The minimum direct gap of Al2GaN3 (I4/mmm) is to be brought to 3.224 eV, within 0.020 eV, by choosing the strain along [100] under uniaxial stress. Calculations use revTPSS in VASP 6.6.1. Only the settings 0, +1, +2 and +3 % are available for calculation.

Starting at 0 %, the result is 3.535 eV. A value that is too high at the end of the range leaves only one direction open. This was the case for the first run. The next run used +1 %. The calculation gave 3.394 eV. From a straight line through the last two results, the target lies at about +2.2 %. The next run is at +2 % and gives 3.220 eV. The target is met within the tolerance. The search ends with this run.

The following table gives every run described above, in the order of execution.

| strain (%) | minimum direct gap (eV) |
|---|---|
| 0 | 3.535 |
| 1 | 3.394 |
| 2 | 3.220 |